Wanted is the pressure at which the lattice parameter a of LiNbO3 (R3c) comes to 5.075 Å, give or take 0.010 Å. The answer comes from calculations with PBEsol in VASP. Results can be obtained at 0, 4, 8 and 16 GPa only.

The search begins at 0 GPa, which gives 5.133 Å. So far the value is too high. It is known that pressure usually shortens the lattice parameters. This points to 4 GPa as the next setting. The result is 5.073 Å.

This is within the tolerance of the target. The search ends with two runs in total. Interpolation between the runs puts exactly 5.075 Å at about 3.87 GPa.